The question for this part of the work was which of 12 crystals with the half-Heusler structure reaches a maximum zone-centre phonon frequency without LO shift of 257 cm⁻¹, within 4 cm⁻¹. We answered it with r2SCAN calculations in the unnamed code, one candidate after another. As a starting point, the bulk modulus of each candidate, obtained in earlier calculations, is given in the table below.

\begin{tabular}{lr}
\hline
candidate & bulk modulus (GPa) \\
\hline
HfPtSi & 174.0 \\
TiPtGe & 167.2 \\
TiAlCu & 119.2 \\
ZrPtSi & 166.0 \\
NbRuSi & 195.2 \\
PdPtSi & 201.8 \\
ScPtSb & 123.9 \\
ZnGaAu & 96.5 \\
AlCuRh & 149.7 \\
VFeBi & 153.0 \\
VCoSi & 208.6 \\
VRuSi & 196.8 \\
\hline
\end{tabular}

Among crystals with the half-Heusler structure, a higher bulk modulus has generally gone together with a higher maximum zone-centre phonon frequency without LO shift in earlier results, so the search was steered accordingly.

The search opened with VRuSi, which gave 283 cm⁻¹.

Since the value lay above the target, the next candidate was HfPtSi, which has a lower bulk modulus of 174.0 GPa, and its calculation returned 260 cm⁻¹.

The search therefore stopped with this crystal as the one being looked for.